The search looked for an effective hole mass of 0.68 mₑ, within 0.03 mₑ, among 13 crystals that contain nitrogen. Each candidate was calculated in turn in VASP at the r2SCAN level. Before these calculations, all structures had been relaxed with PBE.

Values of band gap from earlier calculations were available for all candidates and are given below.

| candidate | structure | band gap (eV) |
|---|---|---|
| AlN | wurtzite | 4.7 |
| YGaN2 | R-3m | 2.1 |
| Mg2SiSnN4 | I-4 | 2.5 |
| Al3InN4 | P-6m2 | 2.6 |
| Al4P3N | P-43m | 0.9 |
| Y3Sc2Al2N7 | R3m | 0.6 |
| Al2InBN4 | P3m1 | 1.5 |
| InB3N4 | P-6m2 | 0.4 |
| ScBN2 | Cm | 0.9 |
| Sc4AlN5 | C2/m | 0.6 |
| TiSi5N8 | R-3m | 1.3 |
| AlGa4P4N | Cm | 0.8 |
| CaLi3MnN3 | R-3 | 1.4 |

The search was guided by a trend seen earlier for crystals that contain nitrogen: where the band gap was larger, the effective hole mass was mostly larger as well.

For the first candidate, InB3N4, the result was 0.30 mₑ. The value lay below the target, so Al4P3N, with a larger band gap (0.9 eV), followed. It gave 0.42 mₑ. From the last two results, a straight line gave a band gap of about 2.0 eV for the target. YGaN2, at 2.1 eV, was the nearest remaining crystal and gave 0.72 mₑ. Taking a linear estimate through the two latest results, the target corresponded to a band gap of about 1.9 eV. Al2InBN4 came nearest with 1.5 eV and gave 0.70 mₑ. As this crystal met the target of 0.68 mₑ, it was taken as the result of the search.